The task is to find the strain along [100] under uniaxial stress at which SiGeN2O (Cc) has a minimum direct gap of 5.273 eV, within 0.020 eV. I use HSE06@PBE calculations in GPAW 26.7.0 for it. These values use structures that I first relax with PBE. I can run the calculations at -2, -1, 0, +1 and +2 % and at no other settings.

The first result, at 0 %, is 5.196 eV. That falls short of the target, but one run alone does not show which way to go. At +2 % I get 4.994 eV. The linear estimate from the last two runs puts the target at about -0.8 %. At -1 %, the closest setting I can use, the value is 5.284 eV. It falls within the tolerance, which ends the search after three runs.